# Adjustment of the pressure to reach a chosen density for IrMoSiGe (Pmm2)

Target: a density of 11.44 g/cm³ for IrMoSiGe (Pmm2), within 0.02 g/cm³. The setting varied is pressure, and each run is carried out with PBE in VASP 6.6.1. Only the settings 0, 3, 6 and 9 GPa are available for runs in this workflow.

Starting at 0 GPa gives a value of 11.29 g/cm³. Because pressure raises the density and the current value is too low, the workflow selects 6 GPa as the next setting. It returns 11.58 g/cm³. The last two runs, joined by a straight line, point to about 3.1 GPa. Running at the nearest available setting, 3 GPa, gives 11.44 g/cm³. With this value inside the tolerance, the workflow finishes.

A complete list of the runs, in chronological order, is given below.

```
pressure (GPa)  density (g/cm³)
0                         11.29
6                         11.58
3                         11.44
```